Calculations with r2SCAN+rVV10 (unnamed code) are used to find the thickness of a film with (311) faces that brings the mean nearest-neighbour distance of NiSi2 (fluorite) to 2.292 Å, within 0.001 Å. Calculations are available only at the following settings: 4.9, 9.8, 14.6 and 19.5 Å.

Starting at 14.6 Å, the calculation returns 2.287 Å. The value falls short of the target, and the direction of change is not yet known. A run at 4.9 Å gives 2.282 Å. The result moved further from the target, so the setting is reversed to 19.5 Å, yielding 2.293 Å. This meets the target of 2.292 Å within tolerance, and the search stops.